We calculate the effective electron mass of 11 crystals of three elements one by one with PBE in Quantum ESPRESSO 7.5 until one lands within 0.02 mₑ of 0.62 mₑ.

The table below lists the band gap of each candidate from earlier calculations.

```
candidate         structure  band gap (eV)
B4P3N                 P-43m           0.62
Na4HCl3               Pm-3m           4.07
Al2Ga3As5             I-4m2           0.73
Zn3Ga2O6                R3m           0.92
MgZnSe2                R-3m           0.32
MgZrO3     cubic perovskite           0.70
InAlN2                P-6m2           0.66
GeSnO4                 P2_1           2.37
Li2ZnO2              P2_1/c           2.36
TiSiO4               I4_1md           1.59
Zn5Te3Se2               R3m           0.50
```

Among crystals of three elements, those with a larger band gap mostly have a larger effective electron mass, according to earlier results. We use this to choose the next candidate. Starting with Zn3Ga2O6, we obtain 0.18 mₑ. The value undershoots, so we select Li2ZnO2, whose band gap of 2.36 eV is larger. This gives 0.49 mₑ. That is too low, so the next candidate has a larger band gap: GeSnO4, at 2.37 eV. It gives 0.45 mₑ. Contrary to the guiding rule, GeSnO4 lands further from the target. The band gap does not decide the outcome alone, and we go on. To raise the value, we pick a crystal with a larger band gap, Na4HCl3 at 4.07 eV. It gives 0.63 mₑ. That value meets the target, which identifies this crystal and ends the search.